Matching a target entropy at 298 K among crystals that contain rhodium

We search 12 crystals that contain rhodium for one with an entropy at 298 K of 35 J/(K·mol of atoms) within 1 J/(K·mol of atoms), calculating the entropy at 298 K with PET-OMAD-S in UPET 0.3.1 for one candidate at a time. We collect the mean nearest-neighbour distance of the candidates, taken from earlier calculations, in the following table.

| candidate | structure | mean nearest-neighbour distance (Å) |
|---|---|---|
| Mg2AuRh | P4/mmm | 2.735 |
| RhTe | NiAs type | 2.715 |
| Li2GaRh | F-43m | 2.559 |
| GaRh | P2_13 | 2.506 |
| TaRh2Ir | P4/mmm | 2.726 |
| ScRh3B | Pm-3m | 2.202 |
| Al4RhIr3 | Im-3m | 2.585 |
| Al2CuRh | P4/mmm | 2.564 |
| Ag3Rh | Cu3Au type | 2.816 |
| Sc4AgRh3 | Im-3m | 2.795 |
| ScAlRh2 | P4/mmm | 2.663 |
| YRh | CsCl type | 2.927 |

In earlier results for crystals that contain rhodium, the entropy at 298 K is mostly higher where the mean nearest-neighbour distance is larger. This guides which candidate we examine next. Starting with TaRh2Ir, we find an entropy at 298 K of 33 J/(K·mol of atoms). This is too low, so we turn to a crystal with a larger mean nearest-neighbour distance: Ag3Rh, with 2.816 Å, gives 39 J/(K·mol of atoms). A linear estimate from the last two points suggests a mean nearest-neighbour distance near 2.756 Å. The closest remaining candidate is Mg2AuRh, at 2.735 Å, giving 33 J/(K·mol of atoms). The straight line through the last two results meets the target at a mean nearest-neighbour distance of about 2.762 Å, so Sc4AgRh3, with 2.795 Å, comes next. It gives 34 J/(K·mol of atoms). This crystal is the one sought, and the search ends.